## Biaxial strain in the (010) plane required for a given volume per atom of Ge2SeS (Pmn2_1)

Calculations with rev-vdW-DF2, carried out in VASP, are used to find the biaxial strain in the (010) plane that brings the volume per atom of Ge2SeS (Pmn2_1) to 23.3 Å³, within 0.1 Å³. Of all possible settings, only -3, -1.5, 0, +1.5 and +3 % are covered by calculations.

A first calculation at 0 % returns 22.3 Å³.

Given that stretching a crystal usually gives it more volume, and that the present result is too low, the search continues with +3 %. The value there is 23.3 Å³.

With that, the result lies within the tolerance, and the search stops after two runs.